Which biaxial strain in the (001) plane gives Ta2O5 (Pmmn) a mean nearest-neighbour distance of 1.9409 Å, within 0.0020 Å? This is determined with PET-MAD-S 1.6 in UPET. Calculations can be run at 0, +0.75, +1.5 and +2.25 % only.

At +1.5 % the result is 1.9520 Å. The current value is too high. It is known that stretching a crystal usually moves its atoms apart. The next setting is therefore +0.75 %, giving 1.9409 Å. This meets the target within the tolerance. The search ends after two runs.